The aim is to find, by calculation with r2SCAN in VASP 6.6.1, the pressure for which the mean nearest-neighbour distance of BP (zinc blende) equals 1.961 Å within 0.003 Å. Calculations are available at 0, 5, 10 and 20 GPa and at no other settings.

The first run, at 5 GPa, gives 1.944 Å. With the current result too low, the next step follows from the fact that pressure usually brings the atoms closer together. That step is 0 GPa, and its value is 1.962 Å.

This lies within the tolerance of the target, and the search ends after two runs. Exactly 1.961 Å would, by interpolation, correspond to roughly 0.28 GPa.